Searching crystals that contain mercury for a chosen density

Here we look for a crystal with a density of 6.88 g/cm³, within 0.10 g/cm³, among 11 crystals that contain mercury. One candidate at a time is calculated with r2SCAN using VASP 6.6.1.

The following table shows the mean atomic mass of each candidate, known in advance.

<table>
<tr><th>candidate</th><th>mean atomic mass (u)</th></tr>
<tr><td>Sr2HgH6 (I4/mmm)</td><td>42.4</td></tr>
<tr><td>BeHg2PbTe4 (R3m)</td><td>141.0</td></tr>
<tr><td>Hg3TeSeS (P3m1)</td><td>140.1</td></tr>
<tr><td>Mg4ZnHgO6 (P-3m1)</td><td>38.3</td></tr>
<tr><td>ScHgPd2 (Heusler)</td><td>114.6</td></tr>
<tr><td>MgHgSe2 (R3m)</td><td>95.7</td></tr>
<tr><td>Cd4HgTe5 (Imm2)</td><td>128.8</td></tr>
<tr><td>Cd2Hg3Te4Se (C2)</td><td>141.6</td></tr>
<tr><td>ZnHg3Se2S2 (Cm)</td><td>111.2</td></tr>
<tr><td>Hg3P2 (Pn-3m)</td><td>132.7</td></tr>
<tr><td>Cu2HgSiS4 (I-42m)</td><td>60.5</td></tr>
</table>

For crystals that contain mercury, earlier results show a common pattern: when the mean atomic mass is higher, the density is mostly higher as well. Let's use that to pick candidates. Starting with MgHgSe2, the calculation yields 5.70 g/cm³. Because the result is too low, we choose Cd4HgTe5, whose mean atomic mass of 128.8 u is higher. Its result is 6.06 g/cm³. That falls short, so the next candidate is Cd2Hg3Te4Se, with a higher mean atomic mass of 141.6 u. Its result is 6.89 g/cm³. This crystal matches the target, which ends the search after three runs.